The task: among 9 films that contain oxygen, find a crystal with an electron affinity of 1.9 eV, within 0.1 eV. SIESTA with BLYP calculates one candidate after another. A relaxation with r2SCAN precedes these calculations and supplies the structures.

We know the band gap of each candidate from earlier calculations, and the table shows these values.

```
candidate      crystal structure    film  band gap (eV)
TaInO4(001)                 P2/c  10.3 Å           2.68
Ta2O5(010)                  Cmmm  19.5 Å           0.90
In2O3(010)                  Pbcn  11.0 Å           0.33
NaNO2(010)                  Imm2  13.5 Å           1.92
LaClO(101)                P4/nmm  14.2 Å           3.99
TiO2(010)                   Pbca   9.2 Å           2.57
LuVO4(110)              I4_1/amd   5.0 Å           3.06
Au2O3(010)                  Fdd2   9.6 Å           0.25
NaNbO3(11-20)                R3c   5.5 Å           3.30
```

Earlier results for films that contain oxygen show that those with a larger band gap mostly have a smaller electron affinity, and this guides the choice of the next candidate.

For TiO2(010), the first candidate, the calculated electron affinity is 5.0 eV.

The result lies above the target. We therefore turn to NaNbO3(11-20), whose band gap of 3.30 eV is larger, and obtain 2.1 eV.

Too high, so we pick a crystal with a larger band gap, namely LaClO(101) at 3.99 eV. It yields 1.9 eV.

This crystal is therefore the one the search looks for.